The question is which biaxial strain in the (001) plane brings the density of BeSO4 (I-4) to 2.415 g/cm³ within 0.007 g/cm³. I calculate this with PBEsol in VASP. I could only run the calculations at -2, -1, 0, +1 and +2 %.

The first run, at 0 %, gives 2.452 g/cm³. The value so far is too high. Since stretching a crystal usually lowers its density, I moved to +2 %, which gave 2.382 g/cm³. From a straight line through the last two points, the target should lie at about +1.1 %. The closest setting I can use is +1 %, and it gives 2.416 g/cm³. It meets the target of 2.415 g/cm³ within the tolerance, so I made no further runs.